At what pressure would the volume per atom of V2O5 (I4/mmm) reach 15.42 Å³, within 0.09 Å³? Calculations with SevenNet-0 in SevenNet were used to find out. Only a fixed set of settings was available for the simulations: 0, 4, 8, 12 and 16 GPa.

Starting at 8 GPa, the calculation returned 14.98 Å³. With the current value too low, the search drew on a basic fact: pressure lowers the volume per atom. Following it, the next run was made at 0 GPa and gave 15.99 Å³. Fitting a straight line to the last two runs gave an estimate of about 4.5 GPa. The closest available setting was 4 GPa, and it yielded 15.46 Å³. That settled it. The result lay within the tolerance, and three runs had been enough.